### Finding the biaxial strain in the (0001) plane that gives Al3Cu4Ag3 (P3m1) its target volume per atom

At which biaxial strain in the (0001) plane does the volume per atom of Al3Cu4Ag3 (P3m1) hit 15.073 Å³, within 0.030 Å³? We find out by running EAM calculations in LAMMPS 22 Jul 2025. Keep in mind that the calculations can only be done at 0, +1.5, +3 and +4.5 %.

The first run, at +3 %, gives 15.521 Å³. So far the result is too high. We know that stretching a crystal usually gives it more volume, so that points to 0 % as the next setting. It gives 15.076 Å³. Good enough: it is inside the tolerance band around 15.073 Å³, so no further runs are needed.